### Which of the crystals of three elements has the wanted degree of spin polarisation near the Fermi level

Calculations with r2SCAN in VASP, one candidate at a time, should find which of 14 crystals of three elements has a degree of spin polarisation near the Fermi level of 13.17 % within 3.00 %. The crystal structures come from an earlier relaxation with PBE.

Each candidate comes with a known mean atomic mass, as listed below:

| candidate | structure | mean atomic mass (u) |
|---|---|---|
| HfVN2 | P-3m1 | 64.36 |
| CrWSb2 | P-3m1 | 119.84 |
| SrZrFe4 | F-43m | 67.04 |
| Mn3Cu3Sn2 | P-6m2 | 74.11 |
| Fe4Si3Ge | R3 | 47.53 |
| VWSb2 | P-3m1 | 119.58 |
| TaVO4 | Cmmm | 49.31 |
| GdMn2Sb2 | P-3m1 | 102.13 |
| Fe3Cu3Sn2 | P-6m2 | 74.45 |
| FeCoNi | I4mm | 57.82 |
| BaCo2As2 | I4/mmm | 81.01 |
| VWO4 | Cmmm | 49.80 |
| VWO5 | I4mm | 44.97 |
| MnCd3O4 | Pm-3m | 57.02 |

Among crystals of three elements, a higher mean atomic mass mostly goes with a lower degree of spin polarisation near the Fermi level, as earlier results show. The search uses this to choose its candidates.

We begin with FeCoNi and obtain 71.29 %. The result lies above the target. We therefore turn to VWSb2, whose mean atomic mass of 119.58 u is higher, and obtain 13.19 %. That matches the target of 13.17 %, and the search stops after two runs.